The task is to find, among 10 crystals that contain thulium, a crystal whose maximum atomic spin moment is 1.83 μB. A deviation of 0.02 μB is allowed. The calculations use PBE in VASP, one crystal after another. Start with what is known. Earlier calculations give the following mean nearest-neighbour distances for the candidates.

```
candidate          mean nearest-neighbour distance (Å)
TmNi2Si2 (I4/mmm)                                 2.45
TmFe2SiGe (I4mm)                                  2.45
TmYAg2 (Heusler)                                  3.16
TmAu (CsCl type)                                  3.12
LaTm (WC type)                                    3.68
TmSb (NiAs type)                                  3.15
TmMn2B2C (I4/mmm)                                 1.89
TmCd (CsCl type)                                  3.27
TmCo2Si2 (I4/mmm)                                 2.41
NaTmO2 (I4_1/amd)                                 2.29
```

Earlier results for crystals that contain thulium show that those with a larger mean nearest-neighbour distance mostly have a smaller maximum atomic spin moment. We use this to choose the next candidate.

We start with TmSb. The result is 1.46 μB.

The result lies below the target. So we turn to TmNi2Si2, which has a smaller mean nearest-neighbour distance of 2.45 Å. Its value is 1.41 μB.

The value for TmNi2Si2 went away from the target. The mean nearest-neighbour distance is clearly not the only factor. The search continues. We are too low. A crystal with a smaller mean nearest-neighbour distance should help. TmMn2B2C has 1.89 Å and gives 2.37 μB.

A straight line through the last two results puts the target at a mean nearest-neighbour distance of about 2.21 Å. Of the crystals left, NaTmO2 comes nearest, with 2.29 Å. It gives 1.82 μB.

The search ends here, since this crystal is the one we looked for.